Li2TaNbO6 (R-3): locating the pressure that yields a chosen lattice parameter a

This entry records a search for the pressure at which Li2TaNbO6 (R-3) has a lattice parameter a of 5.14 Å, to within 0.01 Å. All runs use SevenNet-0 in SevenNet. No settings other than 0, 2, 4, 6 and 8 GPa could be computed in this series.

A first calculation was made at 0 GPa. It gave 5.24 Å. Given that pressure usually shortens the lattice parameters, a value that is too high indicates on which side the next setting should lie. Accordingly, 2 GPa was chosen and gave 5.21 Å. A straight line through the last two runs reaches the target at about 6.7 GPa. The nearest available setting, 6 GPa, gave 5.16 Å. The last two results, joined by a straight line, indicate roughly 7.6 GPa. At 8 GPa, the closest setting, the result was 5.13 Å. The target is thus met within the tolerance, and the search concludes.